At which biaxial strain in the (010) plane does the density of BaTeSe (Fmmm) reach 5.53 g/cm³? A deviation of 0.01 g/cm³ is allowed. The runs use PBEsol in VASP 6.6.1. The settings at which a calculation may be performed are restricted to -1, -0.5, 0, +0.5 and +1 %.

Start at -0.5 %. The result is 5.58 g/cm³. So far the result was too high. It is known that stretching a crystal usually lowers its density. That pointed to +0.5 % as the next setting. The run gave 5.49 g/cm³. The last two runs give a straight line. That line hits the target at roughly +0.06 %. So the next run is at 0 %. It yields 5.53 g/cm³. The target is met within the tolerance. That ends the search after three runs.